Which of 15 crystals that contain zinc has a formation energy of -1.50 eV/atom, within 0.10 eV/atom? We answer this by calculating the formation energy with r2SCAN in the unnamed plane-wave code, one candidate after the other. Earlier calculations have already provided the mean nearest-neighbour distance of these candidates. They are listed here.

```
candidate          mean nearest-neighbour distance (Å)
ZnPb3 (P6_3/mmc)                                 3.325
ZnMoN2 (P3m1)                                    2.083
La2TiZnO6 (Fm-3m)                                2.101
ZnSiO3 (R3c)                                     1.817
MgZn2Sn3O6 (P3m1)                                2.054
ZnHgSeS (Pmm2)                                   2.439
ZnCuO2 (C2/m)                                    2.095
LaZn5 (P6/mmm)                                   2.707
HfZn3AlGa2 (P1)                                  2.745
MgZnGe2As4 (I-4)                                 2.461
ZnGa2Se4 (I-4)                                   2.428
Mg7ZnO8 (Cmmm)                                   2.095
ZnBeSe2 (Pmc2_1)                                 2.292
Mg2ZnCdO4 (Pmm2)                                 2.124
ZnCd2HgSe4 (Cm)                                  2.558
```

Earlier results for crystals that contain zinc show that those with a larger mean nearest-neighbour distance mostly have a higher formation energy. This guides which candidate to try next. Our first calculation, for ZnCd2HgSe4, gives a formation energy of -0.64 eV/atom. Since the value is too high, we pick ZnBeSe2, whose mean nearest-neighbour distance is smaller at 2.292 Å. The calculation gives -0.87 eV/atom. The result is above the target. We move to a crystal with a smaller mean nearest-neighbour distance, ZnMoN2 at 2.083 Å, and obtain 0.05 eV/atom. Against the rule of thumb, ZnMoN2 takes us further from the target. Clearly other factors matter besides the mean nearest-neighbour distance, so the search continues. Since the value is too high, we pick ZnSiO3, whose mean nearest-neighbour distance is smaller at 1.817 Å. The calculation gives -2.26 eV/atom. Fitting a straight line to the last two results places the target at a mean nearest-neighbour distance of about 1.905 Å. MgZn2Sn3O6, at 2.054 Å, is the closest of those left, and its result is -1.45 eV/atom. That settles it after five runs: this crystal is the one we were looking for.